At which biaxial strain in the (001) plane does ZrHf3O8 (P-42m) reach a maximum zone-centre phonon frequency without LO shift of 753 cm⁻¹, within 3 cm⁻¹? We determine this by PET-MAD-S 1.6+D3(BJ) calculations with UPET. No settings other than -3.6, -2.4, -1.2 and 0 % can be used for a run.

The first run, at -2.4 %, gives 772 cm⁻¹. Too high. To learn the direction, we make a second run at -3.6 %, which yields 792 cm⁻¹. A straight line through the two latest points gives about -1.3 %. We run the nearest available setting, -1.2 %, and get 752 cm⁻¹. The result is within the tolerance, which completes the search. In total we made three runs.